We want the strain normal to the plane of KTaCu2Se4 (Ama2) to be -0.8 %, give or take 0.2 %. The setting we change is the biaxial strain in the (010) plane. Each run is a PET-MAD-S 1.6 calculation in UPET 0.3.1. Only a fixed set of settings can be run: -2, -1, +1 and +2 %.

We start at -2 %. The result is 1.7 %.

With the value too high, we look to what we know: a crystal that is stretched in a plane usually gets thinner across it. This points to +1 %, which gives -0.9 %.

That falls within the tolerance. We are done after two runs.